### Finding the pressure that gives ScAl3N4 (Pm-3m) the wanted mean nearest-neighbour distance

The question here is at which pressure the mean nearest-neighbour distance of ScAl3N4 (Pm-3m) reaches 2.071 Å, within 0.002 Å. We answer it with MACE-MPA-0+D3(BJ) calculations in MACE. Only a fixed set of settings is available for runs, namely 0, 4, 8 and 12 GPa.

Our first run is at 4 GPa, with a result of 2.083 Å. We know that pressure usually brings the atoms closer together. With the current value too high, that points toward 8 GPa, which comes out at 2.071 Å. This falls inside the tolerance, so the search is finished.